Among 13 crystals that contain nickel, the one with a mean nearest-neighbour distance of 2.53 Å, within 0.02 Å, is sought. The mean nearest-neighbour distance is calculated for one candidate at a time with PET-OMat-S in UPET.

The candidates are listed below together with their mean atomic masses, which are known in advance.

```
candidate,structure,mean atomic mass (u)
LiScNi2O4,P4/mmm,29.2
TiNi2PdSi4,Pm,48.0
NiSi2,I4/mmm,38.3
MnCoNiPt,P4/mmm,91.9
NiO,rock salt,37.3
CaNi2Ge2,I4/mmm,60.5
NiPt3,Cu3Au type,161.0
ScNi6C2S2,Pm,44.1
FeNi,Pmma,57.3
NiIrSi2,P4mm,76.8
NaNiO2,C2/m,28.4
Ti2NiRuSi2,P2_1/m,51.9
CoNi2Ge6,Immm,68.0
```

Among crystals that contain nickel, earlier results indicate that the mean nearest-neighbour distance is mostly larger where the mean atomic mass is higher. This trend was used in selecting candidates.

The first candidate is CoNi2Ge6, for which a mean nearest-neighbour distance of 2.45 Å is obtained.

As the value falls short of the target, a candidate with a higher mean atomic mass is chosen, namely NiIrSi2 (76.8 u), which yields 2.37 Å.

For NiIrSi2, the deviation from the target increased rather than decreased, indicating that the mean atomic mass does not fully account for the result. The search proceeds nonetheless. As the value falls short of the target, a candidate with a higher mean atomic mass is chosen, namely MnCoNiPt (91.9 u), which yields 2.54 Å.

This is within the tolerance of the target, 2.53 Å, and this crystal is therefore identified as the one sought. The search ended after three runs.